The task is to find which of 8 films that contain scandium has an ionisation energy of 4.24 eV, within 0.06 eV. The ionisation energy is calculated for one candidate at a time with LAK in VASP. A prior relaxation with PBEsol provided the crystal structures for these calculations.

The following table lists the band gap for each candidate, taken from earlier calculations.

| candidate | crystal structure | film | band gap (eV) |
|---|---|---|---|
| ScCuS2(11-20) | P3m1 | 9.3 Å | 1.38 |
| ScIn2N3(110) | – | 11 Å, Sc at the surface | 0.96 |
| ScInN2(010) | Pmmn | 9.1 Å | 1.89 |
| ScN(11-20) | P6_3/mmc | 9.2 Å | 1.21 |
| Sc2GaN3(10-10) | P-3m1 | 10.8 Å | 1.35 |
| YScIn2N4(010) | – | 9 Å, Y at the surface | 1.69 |
| YSc4N5(110) | I4/m | 20.4 Å | 0.70 |
| ScInO3(100) | C2/m | 11.5 Å | 2.59 |

In films that contain scandium, the ionisation energy is mostly higher when the band gap is larger, as earlier results show. The search uses this trend to pick candidates.

1. First calculated is ScIn2N3(110). Its ionisation energy comes out as 3.72 eV.
2. The result is too low, so the next candidate has a larger band gap: ScN(11-20), with 1.21 eV. It gives 3.27 eV.
3. The result for ScN(11-20) moved away from the target, against the rule of thumb, so band gap is not all that counts. The search continues. To raise the result, the search moves to a larger band gap, choosing YScIn2N4(010) (1.69 eV). Its result is 3.59 eV.
4. With the value too low, ScInN2(010) follows, with a larger band gap of 1.89 eV. It yields 4.28 eV.

The result is close enough to the target, and the search stops at this crystal.